I go through 13 crystals that contain lead one by one, calculating the transverse speed of sound with SevenNet-l3i5 in SevenNet 0.13.0, until one is within 0.040 km/s of 1.654 km/s. For each candidate the volume per atom is already known from earlier calculations, as follows.

\begin{tabular}{lr}
\hline
candidate & volume per atom (Å³) \\
\hline
ZrAg2PbTe4 (Cmm2) & 36.3 \\
CdPbO3 (R32) & 14.6 \\
Ti2SnPb3O9 (P4mm) & 14.5 \\
PbTe (rock salt) & 35.4 \\
Pb4SeS3 (C2/m) & 27.8 \\
TaPb2SbS6 (C2/m) & 25.0 \\
Na2PbO2 (I4/mmm) & 16.3 \\
MgBePb2As4 (I-4) & 27.0 \\
Cd4PbSe5 (C2/m) & 24.9 \\
Li2PbTeO6 (R3) & 11.4 \\
Al3GaPb2O8 (P1) & 15.0 \\
CaTi2PbO6 (Pmm2) & 13.6 \\
Pb2SeS (P4/mmm) & 28.6 \\
\hline
\end{tabular}

In earlier results for crystals that contain lead, volumes per atom and transverse speeds of sound mostly move in opposite directions, a larger volume per atom with a lower transverse speed of sound. That guides which candidate I try. For Pb2SeS, the first candidate, the transverse speed of sound is 1.728 km/s. Above target, so I go to PbTe, with a larger volume per atom of 35.4 Å³, and get 1.651 km/s. It matches 1.654 km/s within the tolerance, so this is the crystal I wanted.